### A search of crystals of three elements for a prescribed density

The question is which of 11 crystals of three elements has a density of 4.68 g/cm³, within 0.20 g/cm³. The density is calculated for one candidate at a time with RPBE in VASP. The following table lists the candidates together with the mean atomic mass of each, already known.

| candidate | structure | mean atomic mass (u) |
|---|---|---|
| TaSbSe | P4/mmm | 127.23 |
| Pd3PbC | Pm-3m | 107.69 |
| LaRhGe3 | I4mm | 91.94 |
| PbTiO3 | cubic perovskite | 60.61 |
| Pd2Bi2Te | R-3m | 151.68 |
| ZrSiS | P4/nmm | 50.46 |
| BaLiF3 | cubic perovskite | 40.25 |
| LaRuSi3 | I4mm | 64.85 |
| CsSnI3 | cubic perovskite | 126.46 |
| SrVO3 | cubic perovskite | 37.31 |
| CsCaF3 | cubic perovskite | 46.00 |

Within crystals of three elements, those with a higher mean atomic mass have in earlier results mostly shown a higher density. The next candidate is chosen with this in mind.

1. TaSbSe is calculated first and gives 8.37 g/cm³.
2. The value lies above the target. Choosing a lower mean atomic mass, the next candidate is LaRuSi3 at 64.85 u, giving 5.82 g/cm³.
3. Too high a result calls for a lower mean atomic mass. The candidate CsCaF3, at 46.00 u, gives 3.70 g/cm³.
4. A linear estimate from the last two results puts the target near a mean atomic mass of 54.71 u. The closest remaining candidate is ZrSiS, with 50.46 u, which yields 4.80 g/cm³.

Since this crystal matches the target of 4.68 g/cm³, the search concludes with it.